# Screening the longitudinal speed of sound of crystals of space group Fm-3m

Which of 8 crystals of space group Fm-3m reaches a longitudinal speed of sound of 3.7 km/s, to within 0.1 km/s? Candidates are calculated in turn with SevenNet-l3i5 in SevenNet.

Values of the volume per atom, known from earlier calculations, are given for each candidate in the table below.

\begin{tabular}{lr}
\hline
candidate & volume per atom (Å³) \\
\hline
Ca3Ga & 30.010 \\
MnFePt6 & 15.076 \\
Na6Se2ClO8F & 16.067 \\
NbAlPb2O6 & 12.517 \\
LaAl2BiO6 & 10.998 \\
LaYAl2O6 & 10.699 \\
Cs2WCl6 & 32.900 \\
SrCaSn2Se6 & 29.414 \\
\hline
\end{tabular}

Among crystals of space group Fm-3m, a larger volume per atom mostly goes with a lower longitudinal speed of sound, according to earlier results. The search uses this trend to pick the next candidate.

Cs2WCl6 comes first and gives 1.9 km/s. A value that is too low calls for a smaller volume per atom, so SrCaSn2Se6, whose volume per atom is 29.414 Å³, is calculated next, giving 3.7 km/s. The search therefore ends here, with this crystal as the one sought.